The aim here is to find the pressure at which the volume per atom of MgSe (wurtzite) reaches 25.87 Å³, to within 0.20 Å³. This was done with calculations using PBEsol in VASP 6.6.1. For this part of the report, the only settings that could be modelled were 0, 1.5, 3, 4.5 and 6 GPa.

I started at 6 GPa, which gives 23.61 Å³. It is known that pressure lowers the volume per atom. As the result up to this point was too low, this pointed towards 4.5 GPa, which gave 24.14 Å³. A linear estimate based on the last two runs gives about −0.4 GPa. The nearest available setting is 0 GPa, and there the result is 26.14 Å³. The target lies between the results at 0 GPa and 4.5 GPa, so the next run was at 3 GPa, between the two. It gives 24.72 Å³. The target is bracketed by the runs at 0 GPa and 3 GPa, and the run at 1.5 GPa, in between, gives 25.38 Å³. Although 25.87 Å³ falls between the results for the adjacent settings 0 GPa and 1.5 GPa, neither result is within the tolerance, so no suitable setting was found. The best available is 0 GPa, which gives 26.14 Å³. A linear estimate between the two places the target at about 0.5 GPa.